Among 8 crystals that contain nickel, a crystal with an entropy at 298 K of 34.4 J/(K·mol of atoms), within 0.4 J/(K·mol of atoms), is sought. Each entropy at 298 K comes from a PET-OMAD-S calculation in UPET 0.3.1, done one candidate after another. For every candidate, the mean atomic mass is known in advance:

| candidate | structure | mean atomic mass (u) |
|---|---|---|
| BeNi | CsCl type | 33.9 |
| Ga3Ni2 | P-3m1 | 65.3 |
| NiAs | NiAs type | 66.8 |
| ScNi | CsCl type | 51.8 |
| Lu3YNi4Sb4 | P-43m | 111.3 |
| NiBiSe | P2_13 | 115.5 |
| NiAsS | P2_13 | 55.2 |
| MgNiBi | half-Heusler | 97.3 |

Among crystals that contain nickel, a higher mean atomic mass has mostly gone with a higher entropy at 298 K in earlier results. The search uses this as a guide.

1. The search begins with Ga3Ni2, which gives 32.8 J/(K·mol of atoms).
2. NiAs follows, as its mean atomic mass of 66.8 u is higher and the last result was too low. The result is 34.2 J/(K·mol of atoms).

The search is complete, since this crystal's result is within the tolerance.